BaNb2PbO6 (P4/mmm): locating the share of Nb replaced by Zr that yields a chosen lattice parameter a

For BaNb2PbO6 (P4/mmm), the share of Nb replaced by Zr is sought at which the lattice parameter a equals 4.2334 Å to within 0.0050 Å. The lattice parameter a is calculated with MACE-MPA-0 using MACE 0.3.16. Only the settings 0, 25, 50, 75 and 100 % were available for the calculations.

At 75 %, the result was 4.1966 Å.

The value falls short of the target, and one run alone does not indicate the direction. A second run at 100 % gave 4.2320 Å. The result agrees with the target of 4.2334 Å within the tolerance, so no further runs are needed. The search took two runs.